# Matching a wanted band gap within crystals that contain zirconium: a computational search

Which of 11 crystals that contain zirconium has a band gap of 2.63 eV, within 0.10 eV? We calculate the band gap one candidate at a time with LDA in VASP 6.6.1.

Earlier calculations provide the following mean nearest-neighbour distances for the candidates.

```
candidate          structure  mean nearest-neighbour distance (Å)
BaSrZrTiO6              Pmm2                                2.095
ZrTiSiGe                Pmmm                                2.688
Zr4HfCN4                R-3m                                2.257
ZrPtSi                  Pnma                                2.552
Zr3Ag3Sn2               P4mm                                2.887
Zr2WN3                 P-3m1                                2.205
BaZrAl2O6                R32                                1.981
SrZrO3      cubic perovskite                                2.221
ZrHfO4                 I-4m2                                2.044
ZrZnCu2S4              I-42m                                2.283
Zr2HfTiO8               Pmm2                                1.996
```

For crystals that contain zirconium, earlier results suggest that the band gap is mostly smaller where the mean nearest-neighbour distance is larger, and the search follows this trend.

Our first calculation, for Zr3Ag3Sn2, yields 0.00 eV.

The result is below the target. Next is ZrZnCu2S4, with a smaller mean nearest-neighbour distance of 2.283 Å, giving 1.06 eV.

The value is too low, and Zr2HfTiO8, having a smaller mean nearest-neighbour distance of 1.996 Å, is therefore examined. It gives 2.66 eV.

This crystal is the one we were looking for, and the search ends here after three runs.